The aim is to find, among 13 crystals that contain zinc, a crystal whose density is 4.055 g/cm³ to within 0.200 g/cm³. Candidates are calculated one after another using PBEsol in SIESTA 5.4.2. The mean atomic mass of each candidate is already known and is listed below.

```
candidate	structure	mean atomic mass (u)
ZnCdHgTe3	Imm2	126.9
LiZnAs	half-Heusler	49.1
Zn2SeS	P3m1	60.4
Zn2CoAu	P4/mmm	96.7
MgSc2ZnAl2O8	Imm2	25.8
Li2Zn2SbP	P-4m2	49.6
ScZnAlO4	R3m	28.8
BaZnSi	P6_3/mmc	76.9
TiZn2Co	Heusler	59.4
Zn4Te2SeS	Cm	78.5
MgZn2CdO4	Ima2	41.4
LiZn2Pt	Heusler	83.2
YZnPO	R-3m	50.3
```

Earlier results for crystals that contain zinc show that those with a higher mean atomic mass mostly also have a higher density. This relation guides the choice of the next candidate.

For the first candidate, Zn2CoAu, the density comes out as 12.283 g/cm³.

The value lies above the target. Moving to a lower mean atomic mass, the next choice is MgSc2ZnAl2O8 (mean atomic mass: 25.8 u), with the result 3.991 g/cm³.

This is the crystal that was sought, and the search ends here.